Searching crystals that contain indium for a target shear modulus

Which of 12 crystals that contain indium has a shear modulus of 76.4 GPa, within 4.0 GPa? We calculate the shear modulus one candidate at a time with PET-OMat-S in UPET 0.3.1.

Earlier work has given us the volume per atom for all candidates, shown in the following table.

<table>
<tr><th>candidate</th><th>volume per atom (Å³)</th></tr>
<tr><td>AlInAg2Se4 (P2_1)</td><td>27.52</td></tr>
<tr><td>AlGaIn2Sb4 (I-4)</td><td>33.15</td></tr>
<tr><td>Al4GaInN6 (Cm)</td><td>11.64</td></tr>
<tr><td>Ga2InAsP2 (I-4m2)</td><td>23.64</td></tr>
<tr><td>Sc2Al3InN6 (Cm)</td><td>10.34</td></tr>
<tr><td>AlIn3Ag4Te8 (C2)</td><td>34.14</td></tr>
<tr><td>GaIn5P6 (Pm)</td><td>25.46</td></tr>
<tr><td>Sc3Al3Ga3In2BN12 (P3)</td><td>12.19</td></tr>
<tr><td>GaIn3P4 (Amm2)</td><td>25.02</td></tr>
<tr><td>InAgSe2 (Amm2)</td><td>29.29</td></tr>
<tr><td>GaInN2 (Pmn2_1)</td><td>13.79</td></tr>
<tr><td>InAlSb2 (P3m1)</td><td>33.28</td></tr>
</table>

For crystals that contain indium, earlier results suggest a simple guide: a larger volume per atom usually comes with a lower shear modulus.

First up is AlGaIn2Sb4. Its shear modulus is 22.2 GPa.

That is too low, so the next candidate should have a smaller volume per atom: Ga2InAsP2, with 23.64 Å³. It gives 36.6 GPa.

We need to go up, so we try a smaller volume per atom: GaInN2 at 13.79 Å³, which gives 76.0 GPa.

That meets the target of 76.4 GPa, and this crystal is the one we were after.